**Search among crystals of space group R-3c for a crystal with a given elastic constant C33**

Which of 14 crystals of space group R-3c has an elastic constant C33 of 349 GPa within 8 GPa? The elastic constant C33 is calculated with PBEsol in the unnamed code, one candidate at a time.

From earlier calculations, the candidates have the following volumes per atom.

| candidate | volume per atom (Å³) |
|---|---|
| Cs6BrCl3O | 38.242 |
| Gd2O3 | 14.955 |
| LiBiO3 | 11.946 |
| AlInO3 | 9.950 |
| Ti2O3 | 10.174 |
| Sr3LiAsO6 | 12.855 |
| Ga2O3 | 9.708 |
| LuScO3 | 13.142 |
| NbAl5 | 16.060 |
| Zr3C | 18.403 |
| In2O3 | 12.751 |
| TaCuO3 | 10.918 |
| Al2O3 | 8.562 |
| NaBiO3 | 13.321 |

Since earlier results for crystals of space group R-3c show that a larger volume per atom mostly goes with a lower elastic constant C33, the choice follows this trend.

For the first candidate, Al2O3, the elastic constant C33 is 466 GPa.

Since the result is too high, we turn to a larger volume per atom and take Gd2O3 (14.955 Å³). It gives 153 GPa.

Linearly, the last two results point to a volume per atom of about 10.952 Å³. Among the remaining candidates, TaCuO3 (10.918 Å³) is closest. It gives 292 GPa.

A straight line through the last two points gives a volume per atom of about 9.263 Å³. We take Ga2O3, whose volume per atom of 9.708 Å³ is nearest among those left, and obtain 345 GPa.

This crystal matches the target of 349 GPa within tolerance and is the one sought, found after four runs.